This entry looks for a minimum direct gap of 3.68 eV, to within 0.20 eV, among 12 crystals that contain silicon, calculating one candidate at a time with PW91 in GPAW. Known mean nearest-neighbour distances of the candidates, taken from earlier calculations:

| candidate | mean nearest-neighbour distance (Å) |
|---|---|
| ZrSiC2 (P3m1) | 1.990 |
| ZnHgSiTe4 (I-4) | 2.613 |
| Si3Ge (R3m) | 2.382 |
| TiSi2O6 (C222) | 1.656 |
| SnSiO4 (I-4) | 1.697 |
| TiSiO4 (I-4) | 1.667 |
| SiGe (wurtzite) | 2.423 |
| SiO2 (P3_121) | 1.634 |
| SiCO4 (F-43m) | 1.412 |
| MgSiN2 (I-42d) | 1.851 |
| Si3N4 (I-43d) | 1.759 |
| HfSiO4 (Cmmm) | 1.867 |

For crystals that contain silicon, past results show a larger mean nearest-neighbour distance usually together with a smaller minimum direct gap. Candidates are picked accordingly. Starting with TiSi2O6, the result is 4.17 eV. Above target, so the next pick is Si3N4, whose mean nearest-neighbour distance, 1.759 Å, is larger. Result: 4.21 eV. Against expectation, Si3N4 lands further from the target. Clearly mean nearest-neighbour distance is not the only factor, and the search continues. With the value too high, HfSiO4 comes next for its larger mean nearest-neighbour distance of 1.867 Å, and it gives 1.80 eV. The two most recent results, joined by a straight line, point to a mean nearest-neighbour distance of roughly 1.783 Å. MgSiN2, with 1.851 Å, is the nearest remaining candidate, and its calculation gave 3.73 eV. Close enough to 3.68 eV. This crystal is the one, found after four runs.